### Adjusting biaxial strain in the (100) plane to set the volume per atom of Ta3Mo2C5 (Immm)

The aim was a volume per atom of 11.244 Å³ for Ta3Mo2C5 (Immm), with a tolerance of 0.020 Å³, reached by varying the biaxial strain in the (100) plane. All runs were done in MACE at the MACE-MPA-0 level. Runs were available for -1, 0, +1 and +2 %, and only for these.

Starting at 0 %, the calculation returned 10.971 Å³. The value so far was too low. Because stretching a crystal usually gives it more volume, the next run used +2 %, which gave 11.246 Å³. With this the target of 11.244 Å³ was met within the tolerance, and the search stopped.